# Films with (111) faces: search for a given work function

Goal: find among 11 films with (111) faces a crystal whose work function is 5.0 eV, within 0.1 eV. Each candidate was calculated separately with PBE in the unnamed plane-wave code.

The mean nearest-neighbour distance of each candidate was already known from earlier calculations and is listed below.

```
candidate       crystal structure                     film  mean nearest-neighbour distance (Å)
Ta(111)                       bcc                   22.0 Å                                2.806
LiAl3(111)             Cu3Au type                   14.0 Å                                2.815
Fe3Ge(111)             Cu3Au type                    4.2 Å                                2.471
Ag(111)                       fcc                    9.6 Å                                2.913
Ga2Fe3Pt3(111)                  –   8 Å, Pt at the surface                                2.559
Ti2Ta9(111)                     –  10 Å, Ti at the surface                                2.721
Tl2WCl6(111)                Fm-3m                   17.4 Å                                2.600
CoSi2(111)               fluorite                   12.4 Å                                2.303
Pd(111)                       fcc                   15.9 Å                                2.785
LaPd3(111)             Cu3Au type                    4.9 Å                                2.853
YPb3(111)              Cu3Au type                    8.5 Å                                3.325
```

Earlier results had shown that, for films with (111) faces, the mean nearest-neighbour distance and work function mostly move in opposite directions, a larger mean nearest-neighbour distance going with a smaller work function. This informed the choice.

The search began with LiAl3(111). Its work function was 3.9 eV. The value was below the target. We moved to a smaller mean nearest-neighbour distance and took CoSi2(111) (2.303 Å), which gave 5.0 eV. This was the crystal we were looking for, so the search ended after two runs.